# Setting the band gap of ScAlN2 (P4/mmm) by thickness of a film with (110) faces

Target: a band gap of 1.22 eV, within 0.01 eV, for ScAlN2 (P4/mmm). Setting varied: thickness of a film with (110) faces. Method: LDA in Quantum ESPRESSO. Only the settings 6.4, 8.5, 10.7 and 12.8 Å can be computed.

At 12.8 Å, the first run yields 1.11 eV. An extreme setting was tried first and returned a value below the target. The search continues on the one side left, with 8.5 Å, which gives 1.22 eV. This is within the tolerance, so the search ends.